The biaxial strain in the (0001) plane at which the strain normal to the plane of MgNi2Te3 (P6_322) reaches −1.366 % within 0.200 % is sought. It is determined by HSE06 calculations with the unnamed code. The settings available for runs are limited to -1.6, -0.8, +0.8 and +1.6 %.

The calculation at −0.8 % yields 1.034 %. It is known that a crystal that is stretched in a plane usually gets thinner across it. With the current value too high, +0.8 % was therefore chosen next, and −0.975 % was obtained.

The direction was right, but the change was too small. At +1.6 %, further on, −1.876 % is obtained. No setting meets the target. The target of −1.366 % lies between the results for the neighbouring settings +0.8 % and +1.6 %, but neither result is within the tolerance. The closest is +0.8 %, with −0.975 %. A straight-line interpolation between the two reaches the target at about +1.15 %.